# Screening crystals of three elements for a given formation energy

A formation energy of -1.1711 eV/atom, within 0.1000 eV/atom, is sought among 14 crystals of three elements. Candidates are calculated one after another with PBE in CP2K. For each candidate, the mean nearest-neighbour distance was calculated earlier. These values appear below.

| candidate | mean nearest-neighbour distance (Å) |
|---|---|
| TaNbN2 (Pmmn) | 2.19 |
| ScAlN2 (C2) | 2.08 |
| Ta5NbC6 (Pmmm) | 2.23 |
| CoMoSi (half-Heusler) | 2.40 |
| Sc2InN3 (P3m1) | 2.12 |
| AsPS4 (I-4) | 2.14 |
| LuScO3 (R32) | 2.14 |
| LaCrGe3 (P6_3/mmc) | 2.65 |
| HfNbSi2 (Pmmm) | 2.66 |
| Nb3V3Fe2 (R3m) | 2.59 |
| Co3NiSi4 (P2_1) | 2.33 |
| Hf2As2S (P-3m1) | 2.63 |
| LuTaO4 (I4_1/amd) | 1.91 |
| TiTaSi2 (Pmm2) | 2.60 |

Earlier results for crystals of three elements suggest a rule. A larger mean nearest-neighbour distance mostly comes with a higher formation energy. Candidates were chosen with this in mind.

ScAlN2 is calculated first. Its formation energy comes out as -1.5251 eV/atom. This falls short of the target. AsPS4 is chosen next, since its mean nearest-neighbour distance of 2.14 Å is larger. The result is -0.0457 eV/atom. By a linear estimate, the target lies at a mean nearest-neighbour distance of about 2.09 Å. The nearest candidate left is Sc2InN3 (2.12 Å). It gives -1.1024 eV/atom. This crystal is the one sought. The search needed three runs in total.